We search 12 crystals that contain tellurium for a density of 6.687 g/cm³, within 0.200 g/cm³, calculating one candidate at a time with PBE in VASP. The following table lists the mean atomic mass of each candidate, which is already available.

```
candidate	mean atomic mass (u)
MgHg4Te4Se (I-4)	142
GaAuTe2 (P4/nmm)	130
MgCr4Te8 (R-3m)	96
Hg4Te3Se (P-43m)	158
Ge6SnTe6Se (Cm)	100
Ni2TeS (P-6m2)	69
Te2SeO9 (P-3m1)	40
InSbTe3 (Cc)	124
VSn3TeS7 (R3m)	63
Sb4Te4SeS (Pm)	111
Hg4Te3S (Cmmm)	152
GaTlTeSe (Ima2)	120
```

Earlier results for crystals that contain tellurium show that those with a higher mean atomic mass mostly have a higher density. This trend guides the choice of candidates. We start with InSbTe3, which gives 5.344 g/cm³. Below the target, the search moves to a higher mean atomic mass and takes Hg4Te3Se (158 u). This gives 7.429 g/cm³. A straight line through the last two results puts the target at a mean atomic mass of about 146 u. Of the remaining candidates, MgHg4Te4Se comes nearest (142 u) and gives 6.698 g/cm³. This crystal meets the target of 6.687 g/cm³ within the tolerance, and the search stops.